Biaxial strain in the (111) plane and the volume per atom of Ge (diamond)

The task is to find the biaxial strain in the (111) plane at which the volume per atom of Ge (diamond) reaches 23.998 Å³, within 0.080 Å³. PBE calculations in GPAW provide the answer. The available runs cover -2, -1, 0, +1 and +2 % and no settings in between.

We start at -2 % and obtain 23.223 Å³. The current result is too low, and stretching a crystal usually gives it more volume. The search therefore tries 0 % next and obtains 23.978 Å³. This lies within the tolerance around the target of 23.998 Å³, so the search stops after two runs.